PBEsol calculations in VASP 6.6.1 are used to find, among 13 crystals of space group Amm2 that contain selenium, one with a Young's modulus of 39 GPa. A result within 1 GPa counts as a match. Candidates are calculated one by one.

The table lists the formation energy of each candidate, taken from earlier calculations.

| candidate | formation energy (eV/atom) |
|---|---|
| Zn4TeSe3 | −0.5785 |
| Y3BiSe2O4 | −2.6337 |
| HgPb3Te3Se | −0.2990 |
| MgZnCd2Se4 | −0.7375 |
| ZnCd3Se3S | −0.5720 |
| Cd4Te3Se | −0.4093 |
| Zn4TeSeS2 | −0.6268 |
| Y3BiSeSO4 | −2.6352 |
| Mg2Cd2SeS3 | −0.9777 |
| Zn4Te3Se | −0.4479 |
| Cd4TeSeS2 | −0.5129 |
| Mg2ZnCdSeS3 | −0.9927 |
| Zn4Te2SeS | −0.5218 |

Within crystals of space group Amm2 that contain selenium, the Young's modulus is mostly lower where the formation energy is higher. Earlier results show this trend. It guides which candidate comes next. First candidate: MgZnCd2Se4, with a Young's modulus of 47 GPa. The result is above the target. The next candidate should have a higher formation energy. Cd4Te3Se, at −0.4093 eV/atom, gives 39 GPa. This crystal is the one sought. The search ends.